Target: a volume per atom of 14.79 Å³ for NbCoAgRh (Pmmm), with a tolerance of 0.02 Å³. We vary the biaxial strain in the (001) plane and calculate each case with r2SCAN in VASP. The available runs are at 0, +1, +2 and +3 % only.

The first run, at 0 %, gives 14.38 Å³.

So far the result is too low. The physics helps here: stretching a crystal usually gives it more volume. Following that, we run +2 % and obtain 14.66 Å³.

A straight line through the last two runs reaches the target at about +2.9 %. The nearest available setting is +3 %, and it gives 14.79 Å³.

14.79 Å³ at +3 % is close enough to 14.79 Å³, reached after three runs.

Laid out in one table, in the order they were done, the runs look like this:

| strain (%) | volume per atom (Å³) |
|---|---|
| 0 | 14.38 |
| 2 | 14.66 |
| 3 | 14.79 |